### Adjustment of biaxial strain in the (0001) plane to reach a set maximum zone-centre phonon frequency without LO shift for CdS (wurtzite)

This search determined the biaxial strain in the (0001) plane at which the maximum zone-centre phonon frequency without LO shift of CdS (wurtzite) equalled 287.03 cm⁻¹ within 0.50 cm⁻¹, using PBE in Quantum ESPRESSO. At no setting other than -2.4, -1.6, -0.8 and 0 % was a run possible.

The run at 0 % came first and gave 280.31 cm⁻¹.

The value from the first run was too low, and that run had already used a setting at the limit of the range. This left settings on one side only. The run with −1.6 % gave 286.86 cm⁻¹. The target of 287.03 cm⁻¹ was thereby met within the tolerance, and the search ended after two runs.